This section seeks the biaxial strain in the (001) plane at which Ca3Ga8 (Immm) attains a volume per atom of 21.84 Å³, to within 0.05 Å³, using PET-OMat-S as implemented in UPET. Calculations are available only at -1, 0, +1 and +2 %, so the answer can be given only in terms of these settings.

The first setting tried is 0 %, which gives 22.16 Å³. It is established that stretching a crystal usually gives it more volume. As the value found up to this point is too high, the search continued at −1 %, where the calculation gave 21.84 Å³. This lies within the tolerance of the target, and the search therefore ends here.